Here is how I found the pressure at which WMoTe3Se (P3m1) has a mean nearest-neighbour distance of 2.661 Å, to within 0.001 Å. All runs were done with rev-vdW-DF2 in VASP 6.6.1. Runs are possible only at 0, 1, 2 and 3 GPa, so that is the set of settings to choose from.

At 0 GPa, the first calculation came out at 2.675 Å. Since the value was too high and pressure usually brings the atoms closer together, the sensible next step was 2 GPa. It gave 2.665 Å. A linear estimate from the last two runs gives roughly 2.8 GPa, and since 3 GPa is the nearest available setting, I ran that and obtained 2.661 Å. Since this lies within the tolerance, the search was complete after three runs.